The question is at which biaxial strain in the (10-10) plane the volume per atom of Mn4HgPb (P-6m2) reaches 16.304 Å³, within 0.050 Å³. I answered it with PBEsol calculations in VASP. You can't pick an arbitrary value here. Runs are possible only at -2.4, -1.2, 0, +1.2 and +2.4 %.

A first calculation at +1.2 % comes out at 16.535 Å³. At this point the result is too high. The physics helps here: stretching a crystal usually gives it more volume. So 0 % is the sensible next step, and it returns 16.290 Å³.

The result is within the tolerance around the target, which ends the search after two runs. For exactly 16.304 Å³, interpolation between the runs gives about +0.07 %.